Which of 12 crystals of four elements has a minimum direct gap of 1.352 eV, within 0.200 eV? Minimum direct gap is calculated one candidate at a time with HSEsol in VASP. Before these runs, each structure was relaxed with PBE.

The candidates, with mean atomic mass as already known:

| candidate | structure | mean atomic mass (u) |
|---|---|---|
| TiGe2SnO6 | Amm2 | 41 |
| Si2GeSnO8 | Cmm2 | 31 |
| Hg2Pb3Se2S3 | R3m | 128 |
| SrAl2PbO6 | Imm2 | 44 |
| BaZrSi3O9 | P-6c2 | 33 |
| ZnCdTeSe | P3m1 | 96 |
| ScTaAl2O7 | Cmmm | 36 |
| LuInSi2O7 | C2 | 42 |
| ZrSiN2O | Cc | 33 |
| Ba3HfTi2O9 | P4mm | 55 |
| SrTiAl2O6 | R32 | 29 |
| ZrHfSi2O8 | Pmmm | 38 |

Earlier results for crystals of four elements show that those with a higher mean atomic mass mostly have a smaller minimum direct gap. This guides the choice. The first candidate, Ba3HfTi2O9, gives 3.301 eV. This is too high, so a crystal with a higher mean atomic mass is taken next: ZnCdTeSe, whose mean atomic mass is 96 u. It gives 1.383 eV. This is the crystal sought, found after two runs.